Among 10 sheets that contain molybdenum, I wanted to find one with an effective hole mass of 0.726 mₑ, allowing 0.030 mₑ. Rather than calculating all of them, I computed the effective hole mass with PBE+D3(BJ) in VASP 6.6.1 for one candidate after another. The table below gives the minimum direct gap for each candidate, as obtained in earlier calculations.

| candidate | form | minimum direct gap (eV) |
|---|---|---|
| WMo2Se4S2 | single layer | 1.63 |
| Mo2Se3S | single layer | 1.57 |
| MoTeSe | 4 layers | 1.29 |
| WMo2Se3S3 | single layer | 1.66 |
| WMoO4 | 2 layers | 1.54 |
| W3MoTeS7 | 2 layers | 1.23 |
| W2MoTeS5 | 2 layers | 1.21 |
| Mo3Se2S4 | single layer | 1.69 |
| WMo3S8 | single layer | 1.79 |
| W2MoSe2S4 | single layer | 1.75 |

Among sheets that contain molybdenum, a larger minimum direct gap has mostly gone together with a smaller effective hole mass in earlier results, and I let this guide my choice. For W2MoSe2S4, the first candidate, I obtain 0.506 mₑ. As the value is too low, I went on to WMo2Se4S2, whose minimum direct gap of 1.63 eV is smaller. The calculation gives 0.577 mₑ. Since the value falls short of the target, the next candidate should have a smaller minimum direct gap. I chose WMoO4 (1.54 eV) and obtained 0.480 mₑ. Contrary to expectation, WMoO4 moves the result away from the target. The minimum direct gap is thus only a partial guide, but I keep to the search. As the value is too low, I went on to MoTeSe, whose minimum direct gap of 1.29 eV is smaller. The calculation gives 0.743 mₑ. This crystal is the one sought, and four runs were enough to find it.